**Ga5As3P2 (Imm2): search over strain along [010] under uniaxial stress for a target transverse strain**

Calculations with PBEsol in VASP 6.6.1 were used to find the strain along [010] under uniaxial stress that brought the transverse strain of Ga5As3P2 (Imm2) to −0.4 %, within 0.1 %. We could run the calculations at -2, -1, +1 and +2 %, and at no other settings.

A first calculation at +1 % gave −0.2 %. Result too high. Because a crystal that is stretched in one direction usually shrinks across it, the search moved to +2 %, which returned −0.5 %. That met the target within the tolerance. The search was closed after two runs.